This search looks for the biaxial strain in the (10-10) plane that gives SrGaSiH (P3m1) an in-plane stress of 1.4 GPa. The tolerance is 0.3 GPa. Each run uses SOGGA in VASP 6.6.1. The search is limited to -2.4, -1.2, +1.2 and +2.4 %. Runs cannot be made at any other setting.

The first run is at -2.4 %. It gives -3.1 GPa.

So far the result is too low. Since more stretching needs more tensile stress, the search moves to +1.2 %. That run gives 1.4 GPa. That is close enough to 1.4 GPa. No further runs are needed.